**Finding the biaxial strain in the (0001) plane at which SrSnB2O6 (R-3) has a desired band gap**

Calculations with PBE in VASP were used to locate the biaxial strain in the (0001) plane at which the band gap of SrSnB2O6 (R-3) came to 3.47 eV, within 0.01 eV. Only the settings 0, +1, +2 and +3 % were available for the calculations.

At 0 %, the initial run resulted in 3.59 eV.

With the first result too high at an end of the available range, all remaining candidates lay on a single side. +2 % was tried next and gave 3.47 eV.

With this value within the tolerance, the search ended.